Screening of films that contain indium for band gap

The search seeks, among 13 films that contain indium, one with a band gap of 2.12 eV to within 0.09 eV, calculating each candidate in turn with r2SCAN in the unnamed code. For each candidate, the mean nearest-neighbour distance from earlier calculations is as follows.

```
candidate          crystal structure                    film  mean nearest-neighbour distance (Å)
InGaZnO4(11-20)                  R3m                   8.2 Å                                1.940
AlInPd16(001)                      –  8 Å, In at the surface                                2.694
InBPN(11-20)                    P3m1                   5.1 Å                                1.738
ScInCdO4(11-20)                  R3m                   3.4 Å                                2.045
Ga3In3Sb2As4(010)                 Cm                   6.4 Å                                2.536
Nb8In(110)                    I4/mmm                   6.9 Å                                2.787
In3Sb2As(010)                   Imm2                  20.7 Å                                2.712
LaInCu2O4(010)                  C2/m                   3.6 Å                                1.884
AlGa2In2P5(010)                   Cm                   7.9 Å                                2.376
MgAlInO4(11-20)                  R3m                   5.0 Å                                1.895
MgGaInO4(11-20)                  R3m                   5.0 Å                                1.939
In2AsN(11-20)                   P3m1                   7.7 Å                                2.236
In2Ag(101)                    I4/mcm                  11.1 Å                                2.876
```

Candidates are selected according to a trend among films that contain indium: earlier results show that a larger mean nearest-neighbour distance mostly goes with a smaller band gap.

The first candidate, AlInPd16(001), gives a band gap of 0.00 eV. Too low, so the search turns to a smaller mean nearest-neighbour distance, choosing LaInCu2O4(010) (1.884 Å), which gives 2.04 eV. This meets the target of 2.12 eV within the tolerance, so the crystal is the one looked for.